At which pressure does the mean nearest-neighbour distance of BAs (zinc blende) come to 2.003 Å, within 0.003 Å? Calculations with PBEsol, performed in Quantum ESPRESSO, are used to answer this. Calculations are available only at the following settings: 0, 4, 8, 12 and 16 GPa.

The starting point is 0 GPa. The result there is 2.065 Å. With the result too high, the next setting is chosen on the side indicated by physics: pressure usually brings the atoms closer together. The run at 4 GPa returns 2.046 Å.

A linear estimate from the last two runs places the target near 13.1 GPa. The run is therefore made at 12 GPa, the closest available setting, and gives 2.015 Å. The linear estimate based on the last two runs is approximately 15.1 GPa. The closest setting that can be used is 16 GPa, and it yields 2.001 Å. This is within the tolerance of the target, and the search ends.